The search covers 9 crystals that contain gallium, looking for a transverse speed of sound of 3.065 km/s with a tolerance of 0.030 km/s. Each candidate is calculated separately with PET-MAD-S 1.6 in UPET.

The search can draw on the mean atomic mass, which is known for every candidate:

```
candidate   structure  mean atomic mass (u)
AlGa2SbN2          Cm                 52.70
Al2GaAs3         P3m1                 58.08
GaIn4Sb2P3        R3m                 86.54
Ga2Ru          P4/mmm                 80.17
Al2GaSb3        I-4m2                 81.49
GaInAs2          P3m1                 83.60
GaSb             Cmcm                 95.74
AlGa4InAs6       C222                 72.52
CaGa2Sb2         R-3m                 84.61
```

For crystals that contain gallium, earlier results link a higher mean atomic mass with a lower transverse speed of sound in most cases, which indicates where to look next.

1. Calculation starts with CaGa2Sb2, whose transverse speed of sound comes out at 2.256 km/s.
2. With the result below the target, the search moves to a lower mean atomic mass and takes Al2GaAs3 (58.08 u), which gives 3.077 km/s.

This is the crystal sought, and the search ends.